The following runs, performed with r2SCAN in VASP, seek the biaxial strain in the (100) plane that brings the band gap of Al2Ga2SnO8 (C2/m) to 3.88 eV, with a tolerance of 0.02 eV. Calculations are available only at the following settings: -1, 0, +1 and +2 %.

The first run, at +2 %, gives 3.44 eV. At the extreme setting used first, the value was too low. This leaves only the settings on one side to be tried. The run at +1 % gives 3.59 eV. A linear estimate based on the last two results places the target near -0.9 %. The closest setting that can be used is -1 %, and it yields 3.87 eV. This value meets the target of 3.88 eV within the tolerance, which concludes the search.

For reference, all runs are summarised below in chronological order.

```
strain (%)  band gap (eV)
2                    3.44
1                    3.59
-1                   3.87
```